For Si (diamond), the volume per atom is to be brought to 20.017 Å³ within 0.040 Å³ by choosing the biaxial strain in the (001) plane. Runs use LDA in CP2K 2026.2. Runs are possible only at -1, 0, +1 and +2 %.

First run at -1 %: the result is 19.326 Å³. +1 % is tried next because the value so far is too low and stretching a crystal usually gives it more volume. The result is 19.807 Å³. A straight line through the two latest points meets the target at roughly +1.9 %. Next is +2 %, the nearest available, giving 20.043 Å³. The result is within the tolerance. The search is complete after three runs.

The runs so far, listed in the order in which they were carried out.

| strain (%) | volume per atom (Å³) |
|---|---|
| -1 | 19.326 |
| 1 | 19.807 |
| 2 | 20.043 |